At which uniaxial strain along z does the minimum direct gap of BAs (zinc blende) come to 3.40 eV, within 0.01 eV? We determine this with r2SCAN in the unnamed plane-wave code. The available settings are 0, +0.5, +1, +1.5, +2, +2.5 and +3 %, and no others.

The search begins at 0 %, where the result is 3.44 eV. A first result above the target at the outermost setting leaves only one direction open. The search therefore turns to +1.5 % and finds 3.34 eV. The last two runs, joined by a straight line, point to about +0.60 %. At +0.5 %, the nearest available setting, the result is 3.40 eV. This is close enough to the target of 3.40 eV, which ends the search after three runs.